The task is to find the biaxial strain in the (110) plane at which the density of Rb2HgO2 (I4/mmm) reaches 5.49 g/cm³, within 0.01 g/cm³. This is answered by calculations with PET-OMat-S+D3(BJ) in UPET 0.3.1. Runs are possible at -3, -2, -1 and 0 %, and at no intermediate or other setting.

The initial calculation at 0 % yields 5.42 g/cm³. It is known that stretching a crystal usually lowers its density. As the value so far is too low, the next setting lies on the side this indicates, and the run at -1 % gives 5.49 g/cm³. This lies within the tolerance of the target value, and no further runs are needed.